# Strain along [111] under uniaxial stress as a control parameter for the band gap of MgO (rock salt)

The strain along [111] under uniaxial stress at which the band gap of MgO (rock salt) reaches 4.48 eV, within 0.01 eV, was determined from PBEsol calculations performed with Quantum ESPRESSO 7.5. Runs can be performed only at the settings 0, +0.75, +1.5 and +2.25 %, and no intermediate values are accessible.

The search was started at 0 %, where 4.63 eV was found. The first run sat at the edge of the available settings and exceeded the target. The search therefore moved inward to +1.5 %, where the result was 4.48 eV. With this value, the target is reproduced within the tolerance, and the search was terminated.